**Screening crystals that contain magnesium for a target band gap**

Calculations with Quantum ESPRESSO at the LDA level were carried out candidate by candidate to find which of 14 crystals that contain magnesium has a band gap of 2.570 eV within 0.100 eV. The crystal structures used in these calculations had previously been relaxed at the HSE06 level.

The mean atomic mass of each candidate, which was already known, is listed in the following table.

| candidate | structure | mean atomic mass (u) |
|---|---|---|
| MgGeAs2 | I-42d | 61.7 |
| CaMg2Se3 | P-3m1 | 54.3 |
| MgPbP2 | I-42d | 73.4 |
| MgGeSbAs | I2_12_12_1 | 73.4 |
| MgSiO3 | R-3 | 20.1 |
| MgGeSb2 | I-42d | 85.1 |
| MgGeO3 | Cmcm | 29.0 |
| MgAg2GeSe2S2 | Fmm2 | 66.8 |
| Mg2AsP7 | P1 | 34.0 |
| CaMg2S3 | P-3m1 | 30.8 |
| Ca2Mg4Se3S3 | P2/m | 42.5 |
| MgZn2CdS4 | I-42m | 49.5 |
| Mg2SiGeO6 | C2/m | 24.5 |
| CaMgPb2P4 | I-4 | 75.3 |

Since earlier results for crystals that contain magnesium show that a higher mean atomic mass mostly goes with a smaller band gap, the candidates are chosen with this in mind. Calculated first, MgGeSbAs has a band gap of 0.190 eV. With the result below the target, we turned to MgZn2CdS4, whose mean atomic mass of 49.5 u is lower, and found 1.788 eV. On a linear estimate from the two most recent results, the target corresponds to a mean atomic mass near 37.8 u. The closest remaining candidate is Mg2AsP7, at 34.0 u. Its result is 0.333 eV. Contrary to the rule of thumb, the result for Mg2AsP7 moved away from the target, which shows that the mean atomic mass alone does not determine the outcome. As the result is too low, MgSiO3 was taken next because of its lower mean atomic mass, 20.1 u, and it gives 6.219 eV. A linear estimate from the last two results places the target near a mean atomic mass of 28.7 u. The closest remaining candidate is MgGeO3, with 29.0 u. It gives 2.955 eV. On a linear estimate, the target should be met at a mean atomic mass near 30.0 u. CaMg2S3, with a mean atomic mass of 30.8 u, is the nearest of the remaining crystals and gives 2.599 eV. This matches the target of 2.570 eV within the tolerance, so this crystal is the one in question.